We ask at which pressure the mean nearest-neighbour distance of HfSn3Se8 (Cmmm) reaches 2.774 Å, within 0.001 Å, and answer with PBEsol calculations in VASP 6.6.1. Here the calculation accepts only a few settings, namely 0, 0.5, 1 and 2 GPa.

We start with 0 GPa and obtain 2.784 Å. The value so far is too high. Since pressure usually brings the atoms closer together, we move to 1 GPa, which gives 2.774 Å. This is within the tolerance, so the search stops here.